Among 9 crystals of four elements, one is sought whose maximum zone-centre phonon frequency without LO shift lies within 20.00 cm⁻¹ of 306.44 cm⁻¹. Candidates are calculated one after the other, using r2SCAN+rVV10 in VASP.

The table lists the volume per atom of each candidate, taken from earlier calculations.

\begin{tabular}{lrr}
\hline
candidate & structure & volume per atom (Å³) \\
\hline
MgCdHgS3 & P3m1 & 24.4 \\
WSnSe2S2 & P3m1 & 21.9 \\
GaIn3Se3S & P3m1 & 27.4 \\
Ba2TiPbO6 & P4/mmm & 14.1 \\
InBPN & P-6m2 & 17.4 \\
ZrHfSeS3 & P3m1 & 23.2 \\
ZrTiPb2O6 & P4/mmm & 13.3 \\
MgCdHgTe3 & P3m1 & 34.4 \\
AlGaBiP & Pmm2 & 25.4 \\
\hline
\end{tabular}

Among crystals of four elements, those with a larger volume per atom mostly have a lower maximum zone-centre phonon frequency without LO shift. The search uses this as a guide.

The search starts with Ba2TiPbO6. The result is 725.14 cm⁻¹.

The result is above the target. The next candidate should have a larger volume per atom. GaIn3Se3S, at 27.4 Å³, gives 280.65 cm⁻¹.

The last two points, joined by a straight line, reach the target near a volume per atom of 26.6 Å³. AlGaBiP is the nearest candidate left (25.4 Å³). It gives 390.18 cm⁻¹.

This search ends with no crystal found. It used three runs. The wanted volume per atom is expected between 25.4 Å³ and 27.4 Å³, based on the results and the search rule. The candidates not yet computed all fall outside that range. The best result is 280.65 cm⁻¹, obtained for GaIn3Se3S.